# Picking one of the crystals of space group P1 by its formation energy

The goal is to find which of 9 crystals of space group P1 has a formation energy of −0.56 eV/atom, within 0.10 eV/atom. The formation energy is calculated with r2SCAN+D3(BJ)-ATM in the unnamed plane-wave code, one candidate at a time.

Earlier calculations provide the mean nearest-neighbour distance of all candidates. These values are listed below.

```
candidate,mean nearest-neighbour distance (Å)
SbI3Cl5F3,2.22
TaNbSe5,2.51
TaNbS5,2.38
TaNbO5,1.92
AlGaB10As2N10,1.53
Zn3Hg3Se2S4,2.40
ZrHf3O8,2.06
SbI3ClF7,2.03
Zr3HfO8,2.06
```

Among crystals of space group P1, a larger mean nearest-neighbour distance mostly goes with a higher formation energy. This is known from earlier results. It helps us choose the next candidate. The first crystal to be calculated is SbI3ClF7. It gives −1.63 eV/atom. Since the value is too low, the search moves to a larger mean nearest-neighbour distance. The next candidate is SbI3Cl5F3, with 2.22 Å. It gives −1.06 eV/atom. Following a linear estimate, the target should lie at a mean nearest-neighbour distance of about 2.39 Å. No remaining crystal is closer to this than Zn3Hg3Se2S4, at 2.40 Å. Its result is −0.59 eV/atom. The result lies within the tolerance. This crystal is the answer, found after three runs.